## Finding the biaxial strain in the (0001) plane that gives AlIn3Sb3N (R3m) its wanted density

We ask at which biaxial strain in the (0001) plane the density of AlIn3Sb3N (R3m) reaches 5.824 g/cm³, within 0.020 g/cm³, and answer this with calculations using PBEsol in the unnamed plane-wave code. Only the settings -1.2, 0, +1.2 and +2.4 % enter the calculations, so the answer must come from among them.

At 0 %, the first calculation yields 5.769 g/cm³. The current result is too low, and stretching a crystal usually lowers its density. The next run therefore uses -1.2 % and yields 5.859 g/cm³. Neither -1.2 % nor 0 % brings the result within the tolerance, although the target of 5.824 g/cm³ lies between their values. The search therefore reports -1.2 % as the closest, with 5.859 g/cm³, and estimates from a straight line between the two that the target lies at about -0.7 %.